This report tracks a search for the pressure that brings the volume per atom of Lu2Si2O7 (C2/m) to 12.087 Å³ within 0.060 Å³, using PET-OMat-S in UPET 0.3.1. Only the settings 0, 4, 8, 12 and 16 GPa are available for runs.

The first result, at 0 GPa, is 12.691 Å³. It is known that pressure lowers the volume per atom. With the value too high, the next setting is 8 GPa, and it gives 12.058 Å³.

This is close enough to the target, and the search ends after two runs. By interpolation, the value would be exactly 12.087 Å³ at about 7.63 GPa.